The question was which of 15 silver-doped crystals that contain oxygen has a change in volume per atom of 3.591 %, within 0.200 %. The change in volume per atom was calculated with MACE-MPA-0 in MACE, for one candidate at a time.

For each candidate the distance to the site's neighbours was known beforehand from earlier calculations, as shown in the following table.

| candidate | crystal structure | defect | mean distance to neighbours (Å) |
|---|---|---|---|
| Ti2CdNiO6 | R3 | Ag-doped, cell of 40 atoms | 2.38 |
| Al2O3 | R-3c | Ag-doped, cell of 70 atoms | 2.18 |
| YCuO2 | R-3m | Ag-doped, cell of 28 atoms | 2.08 |
| HfAl2CdO6 | P-3m1 | Ag-doped, cell of 40 atoms | 2.31 |
| BiFeO3 | R3c | Ag-doped, cell of 40 atoms | 2.28 |
| AlCuO2 | P6_3/mmc | Ag-doped, cell of 32 atoms | 2.05 |
| Si2GeO6 | C2 | Ag-doped, cell of 36 atoms | 1.97 |
| MgZnO2 | P3m1 | Ag-doped, +3% biaxial strain in the (0001) plane, cell of 36 atoms | 2.28 |
| WO3 | P6/mmm | Ag-doped, cell of 24 atoms | 2.03 |
| ZnSnO3 | R3c | Ag-doped, cell of 40 atoms | 2.22 |
| SrCu2O2 | I4_1/amd | Ag-doped, cell of 30 atoms | 2.83 |
| Si3GeO8 | Immm | Ag-doped, cell of 36 atoms | 2.02 |
| MnAl2O4 | spinel | Ag-doped, cell of 56 atoms | 2.17 |
| MgZn3Cd2O6 | P3m1 | Ag-doped, cell of 36 atoms | 2.28 |
| MgCd3O4 | Amm2 | Ag-doped, cell of 32 atoms | 2.36 |

Among silver-doped crystals that contain oxygen, earlier results indicate that the change in volume per atom is mostly smaller where the distance to the site's neighbours is larger. This served as a guide in the search.

The first calculation was done for Ag-doped SrCu2O2 and gave a change in volume per atom of −0.257 %. To bring the result up, Ag-doped HfAl2CdO6 was taken next, as its distance to the site's neighbours of 2.31 Å is smaller. It gave −0.333 %. The rule of thumb did not hold for Ag-doped HfAl2CdO6: its result lies further from the target. So more than the distance to the site's neighbours counts, and further candidates were calculated. To bring the result up, Ag-doped Si2GeO6 was taken next, as its distance to the site's neighbours of 1.97 Å is smaller. It gave 6.084 %. The last two results, joined by a straight line, reach the target at a distance to the site's neighbours of about 2.10 Å. The candidate nearest to this, Ag-doped YCuO2 (2.08 Å), gave 0.960 %. A linear estimate from the last two results places the target at a distance to the site's neighbours of about 2.02 Å. The nearest remaining candidate is Ag-doped Si3GeO8, at 2.02 Å, which gave 3.563 %. With this value the target of 3.591 % is reached within the tolerance, and this crystal was taken as the answer after five runs.